### Finding the biaxial strain in the (001) plane that gives MgZnF4 (Cmmm) a chosen mean nearest-neighbour distance

The aim is to find the biaxial strain in the (001) plane that brings the mean nearest-neighbour distance of MgZnF4 (Cmmm) to 2.0357 Å, to within 0.0020 Å. Each run is a calculation with SevenNet-l3i5 in SevenNet. Calculations are available only at -2, -1, 0, +1 and +2 %.

Starting at 0 %, the result is 2.0240 Å.
So far the value is too low. It is known that stretching a crystal usually moves its atoms apart, and this points to +1 % as the next setting. The calculation there gives 2.0352 Å.
That is close enough to the target of 2.0357 Å, and the search stops here.